Target: an elastic constant C33 of 216 GPa, within 10 GPa, among 14 crystals of space group P6_3mc. Candidates were calculated one by one with SevenNet-l3i5 in SevenNet. From earlier calculations, the candidates have the following formation energies:

| candidate | formation energy (eV/atom) |
|---|---|
| ScCdGe | -0.383 |
| Mg2Hf3O8 | -3.210 |
| TiSiO4 | -2.906 |
| MgZnSe2 | -0.967 |
| Mg2Ge3O8 | -1.983 |
| Mg3Te2Se | -0.988 |
| ZnO | -1.437 |
| VSiC2 | 0.017 |
| MoSiC2 | 0.198 |
| Hg2SeS | -0.168 |
| SiSnC2 | 0.413 |
| TiSiC2 | -0.132 |
| LaAuPb | -0.717 |
| NbGaC2 | 0.290 |

Among earlier results for crystals of space group P6_3mc, those with a higher formation energy mostly have a higher elastic constant C33, which guides the choice here.

First up is MgZnSe2: its elastic constant C33 comes out at 86 GPa.

Since the value falls short, we chose NbGaC2, with a higher formation energy of 0.290 eV/atom, and obtained 215 GPa.

That identifies the crystal sought, and no further candidates are needed.